# Search among crystals that contain tungsten for a given minimum direct gap

Sought: which of 12 crystals that contain tungsten has a minimum direct gap of 1.823 eV, within 0.040 eV. The minimum direct gap is calculated with PBEsol in CP2K, one candidate at a time. The geometries used here come from an earlier relaxation with rev-vdW-DF2.

The candidates, with their known mean atomic mass:

| candidate | mean atomic mass (u) |
|---|---|
| WMoTe4 (C2/m) | 131.70 |
| NbReW2S8 (Pmm2) | 75.27 |
| VReW2S8 (Imm2) | 71.78 |
| W2Te2SeS (P3m1) | 122.32 |
| WMo3O12 (Pm) | 41.48 |
| W2Te3Se (C2/m) | 138.24 |
| WMo3Te5S3 (Pm) | 100.49 |
| WMoTeSe3 (P3m1) | 107.38 |
| W2Mo2Te7Se (P3m1) | 127.65 |
| WMoTe4 (Pmma) | 131.70 |
| WMoS4 (P-6m2) | 68.01 |
| WMoTe4 (P-6m2) | 131.70 |

Earlier results for crystals that contain tungsten show that those with a higher mean atomic mass mostly have a smaller minimum direct gap. This was used to guide the choice. The first candidate is WMoTe4 (C2/m), with a minimum direct gap of 0.939 eV. Too low. Next comes VReW2S8, whose mean atomic mass is lower (71.78 u). Result: 1.090 eV. Below target, so the next candidate has a lower mean atomic mass: WMo3O12 at 41.48 u, giving 2.179 eV. Since the last value exceeds the target, a candidate with a higher mean atomic mass is chosen. WMoS4 (68.01 u) gives 1.520 eV. Result of the search: no match. The mean atomic mass of the wanted crystal is bounded by the results so far and by the search rule to the range from 41.48 u to 68.01 u. The untried candidates include no crystal in this range. The closest value, 1.520 eV, was obtained for WMoS4.